Determination of the biaxial strain in the (0001) plane at which MoS2 (P6_3/mmc) attains a target electronic permittivity

The aim was to find the biaxial strain in the (0001) plane at which the electronic permittivity of MoS2 (P6_3/mmc) reached 12.64 within 0.01. This was determined from PBE+D3(BJ) calculations in VASP. The grid of settings comprised -1.5, -1, -0.5 and 0 % only.

A first calculation was made at -1.5 % and gave 12.61. The starting run was made at the end of the available range, and its value was too low. Only settings on one side were left, and -1 % was tried next. It gave 12.64. The result met the target of 12.64 within the tolerance, so no further runs were made.